## Searching crystals that contain carbon for a target effective electron mass

Which of 11 crystals that contain carbon has an effective electron mass of 1.72 mₑ, within 0.10 mₑ? We calculate the effective electron mass for one candidate at a time with GFN1-xTB in tblite. Structure relaxation was done separately, with PBEsol, before these runs. Known values of the band gap from earlier calculations are given for all candidates in the table below.

\begin{tabular}{lrr}
\hline
candidate & structure & band gap (eV) \\
\hline
TiSi6C7 & R3m & 0.4 \\
Si2C3 & R3m & 1.0 \\
HfSi6C7 & R3m & 1.4 \\
Si6GeC7 & R3m & 2.2 \\
Si4SnC5 & P3m1 & 2.0 \\
Si4SnC5 & R3m & 2.2 \\
Si4PbC5 & P3m1 & 1.9 \\
TiSi3C4 & P3m1 & 0.7 \\
ZrSi3C4 & P3m1 & 1.0 \\
Si4GeC5 & P3m1 & 2.5 \\
ZrSi4C5 & P3m1 & 1.0 \\
\hline
\end{tabular}

Among crystals that contain carbon, a larger band gap has mostly gone with a smaller effective electron mass in earlier results. The search uses this to choose candidates.

The first candidate is Si2C3. Its effective electron mass comes out as 0.62 mₑ. Since the value is below the target, the next choice is TiSi6C7, whose band gap is smaller at 0.4 eV. The result is 1.67 mₑ. With this result the target of 1.72 mₑ is met, and the search among the crystals is complete.